The volume per atom of Ge3SnTeSe3 (Pm) should come to 25.82 Å³, within 0.01 Å³. I searched for the strain along [010] under uniaxial stress that does this, using rev-vdW-DF2 in VASP 6.6.1. The calculations can only be done at -0.75, 0, +0.75 and +1.5 %, so those are the values to pick from.

The starting point was 0 %, which gave 25.73 Å³. The value is too low. From physics, stretching a crystal usually gives it more volume. So the next run uses +0.75 %. The result is 25.78 Å³. A straight line through the two latest results hits the target near +1.35 %. The nearest setting is +1.5 %, and there the result was 25.82 Å³. This lies within the tolerance of the target. The search took three runs.